## Strain along [0001] under uniaxial stress required for a target volume per atom in Pt2Si (P-62m)

Calculations with r2SCAN+rVV10, carried out in VASP, were used to determine the strain along [0001] under uniaxial stress at which the volume per atom of Pt2Si (P-62m) equals 14.598 Å³ within 0.008 Å³. Calculations are available only at the following settings: 0, +1.2, +2.4 and +3.6 %.

The first run, at 0 %, gives 14.502 Å³. As stretching a crystal usually gives it more volume, and the value obtained so far was too low, the search continued with +1.2 %. The result was 14.549 Å³. On a straight line through the last two results, the target lies at approximately +2.5 %. At +2.4 %, the closest available setting, the value is 14.601 Å³. As the result falls within the tolerance, the search is complete.